**A search of crystals of space group R3m for a given elastic constant C33**

Calculations with Stillinger-Weber in LAMMPS are used to search 10 crystals of space group R3m for one with an elastic constant C33 of 74 GPa, within 2 GPa. Only one candidate is calculated at a time.

The volume per atom of each candidate is known from earlier calculations and is listed in the table below.

\begin{tabular}{lr}
\hline
candidate & volume per atom (Å³) \\
\hline
Hg7Se2S5 & 25.938 \\
Zn5SeS4 & 20.434 \\
CdHgSeS & 26.365 \\
ZnTe & 28.386 \\
Cd8Te3Se4S & 29.553 \\
ZnCdTe2 & 31.019 \\
Zn2Cd3Te5 & 31.573 \\
ZnS & 19.749 \\
Cd4HgTe3Se2 & 31.352 \\
ZnSe & 22.774 \\
\hline
\end{tabular}

Earlier results for crystals of space group R3m show a tendency for a larger volume per atom to go with a lower elastic constant C33, and this tendency guides the search. A first calculation is made for ZnS, giving 112 GPa. A value above the target calls for a crystal with a larger volume per atom. The choice falls on Cd8Te3Se4S (29.553 Å³), which yields 92 GPa. This is too high, so a crystal with a larger volume per atom is taken next: Zn2Cd3Te5, whose volume per atom is 31.573 Å³. It gives 74 GPa. Since the target of 74 GPa is met within the tolerance, this crystal is taken as the answer.